Candidates are drawn from 11 crystals of four elements, and for each in turn the minimum direct gap is calculated with LDA in GPAW. The aim is a value of 4.233 eV, within 0.100 eV.

The table below lists the volume per atom for each candidate, taken from earlier calculations.

| candidate | structure | volume per atom (Å³) |
|---|---|---|
| KLaZr2O6 | P4/mmm | 13.433 |
| Ba2ZrTiO6 | Amm2 | 13.413 |
| Na2MgZnAs2 | P-4m2 | 20.218 |
| BaMgFeH6 | F-43m | 10.191 |
| KLaTi2O6 | P4/mmm | 11.489 |
| TlBiTeSe | R3m | 29.881 |
| Ge3TeSeS | P3m1 | 21.654 |
| TaPbNO2 | P4/mmm | 12.871 |
| Zr2SiGeO8 | I-4 | 9.834 |
| Mg2GaAuS4 | I-42m | 21.100 |
| Y2VPO8 | I-4m2 | 12.102 |

Earlier results for crystals of four elements show that those with a larger volume per atom mostly have a smaller minimum direct gap. This guides the choice of candidate.

The search begins with KLaTi2O6, which gives 2.033 eV.

The value lies below the target, so Zr2SiGeO8, whose volume per atom of 9.834 Å³ is smaller, is calculated next, giving 4.275 eV.

With 4.275 eV, Zr2SiGeO8 satisfies the target of 4.233 eV, after two runs.